## Screening crystals of space group R3 for a specified Young's modulus

This record addresses the following question: which of 13 crystals of space group R3 has a Young's modulus of 41 GPa, within 7 GPa? The Young's modulus is calculated for one candidate at a time with LDA in VASP. Values of volume per atom from earlier calculations are available for all candidates and are shown here.

\begin{tabular}{lr}
\hline
candidate & volume per atom (Å³) \\
\hline
MgHf2ZnO6 & 11.1 \\
YAl3O6 & 9.4 \\
ScGaIn2O6 & 11.4 \\
ScAl2GaO6 & 9.3 \\
Na2TaNbO6 & 11.5 \\
Li2TaSbO6 & 10.2 \\
MgZnGe2O6 & 9.6 \\
AlGaIn2O6 & 10.6 \\
LaScAlBiO6 & 11.7 \\
BaSr2Al3Si3H3 & 18.6 \\
SnPbBi2O6 & 15.1 \\
ScAlBi2O6 & 11.9 \\
MgZnSi2O6 & 8.7 \\
\hline
\end{tabular}

The search draws on a tendency seen in earlier results for crystals of space group R3, where those with a larger volume per atom mostly have a lower Young's modulus.

The first calculation, for MgHf2ZnO6, yields 180 GPa. As the result exceeds the target, the next candidate should have a larger volume per atom. SnPbBi2O6, with 15.1 Å³, yields 45 GPa. As the result falls within the tolerance, this crystal is the one the search was for.